## Which of the crystals of space group P4/mbm has the wanted density of states near the Fermi level

We look for a crystal with a density of states near the Fermi level of 0.36 states/eV per atom, allowing 0.01 states/eV per atom, among 10 crystals of space group P4/mbm. One candidate at a time is calculated with PBE in VASP.

For each candidate, the mean nearest-neighbour distance is already known from previous calculations:

| candidate | mean nearest-neighbour distance (Å) |
|---|---|
| Hf2AlNi2 | 2.59 |
| Sc2Ag2Sn | 2.85 |
| Zr2FeB2 | 2.22 |
| Nb3Ga2 | 2.59 |
| Sc2Al2Sn | 2.74 |
| Y2AgGe2 | 2.76 |
| Zr2InCo2 | 2.67 |
| Lu2InNi2 | 2.71 |
| Zn3Ge2 | 2.66 |
| YB2C2 | 1.76 |

To choose among the candidates, we use what earlier results for crystals of space group P4/mbm show: a larger mean nearest-neighbour distance mostly comes with a higher density of states near the Fermi level. The first candidate is YB2C2, with a density of states near the Fermi level of 0.18 states/eV per atom. Because this is too low, we try Hf2AlNi2, which has a larger mean nearest-neighbour distance (2.59 Å), and obtain 0.67 states/eV per atom. Because this is too high, we try Zr2FeB2, which has a smaller mean nearest-neighbour distance (2.22 Å), and obtain 0.36 states/eV per atom. This is close enough to 0.36 states/eV per atom, so this crystal is the answer to the search.